**Setting the lattice parameter c of Zn2SeS (P3m1) through the choice of share of Zn replaced by Li**

Calculations with PBE in Quantum ESPRESSO 7.5 determine at which share of Zn replaced by Li the lattice parameter c of Zn2SeS (P3m1) reaches 6.5390 Å within 0.0100 Å. Calculations are available only at 0, 5.56, 12.5 and 25 %.

Starting at 5.56 %, the result is 6.5102 Å. This is too low, and one run does not show which way to go, so a second run is made at 0 %. It gives 6.4753 Å. From a straight line through the last two results, the target lies at about 10.1 %. We run at 12.5 %, the nearest setting available, and obtain 6.5362 Å. The target of 6.5390 Å is thus met within tolerance, after three runs.

All runs described above are listed below in the order in which they were performed.

| share replaced (%) | c (Å) |
|---|---|
| 5.56 | 6.5102 |
| 0 | 6.4753 |
| 12.5 | 6.5362 |